This page records a search among 12 crystals that contain strontium for a formation energy of -0.56 eV/atom, with a tolerance of 0.10 eV/atom. Each candidate is calculated in turn with PBE in VASP.

Earlier calculations give the following volumes per atom for the candidates.

```
candidate           volume per atom (Å³)
BaSrLi2B6S12 (P1)                   22.5
BaSrTi2O6 (I4mm)                    12.9
Sr2TiPbO6 (Amm2)                    14.5
SrCo2AsP (Pmmn)                     17.5
SrSc2ZrO6 (R32)                     13.0
SrEuTeSe (R3m)                      33.0
BaSrZr2S6 (P-6m2)                   25.3
Sr2RhS2O2 (Imm2)                    18.7
Cs5Sr2BiSb2 (I4mm)                  51.0
Sr2HfTiO6 (P4/m)                    13.1
SrPbP (P-6m2)                       30.0
SrLaCuTeO6 (F-43m)                  13.3
```

In earlier work on crystals that contain strontium, the formation energy has generally been higher where the volume per atom is larger, so we pick candidates with that in mind. A first calculation, for SrSc2ZrO6, yields a formation energy of -3.23 eV/atom. Too low, then, so we look for a larger volume per atom and pick Cs5Sr2BiSb2 (51.0 Å³). The result is -0.56 eV/atom. That matches the target of -0.56 eV/atom, and the search stops after two runs.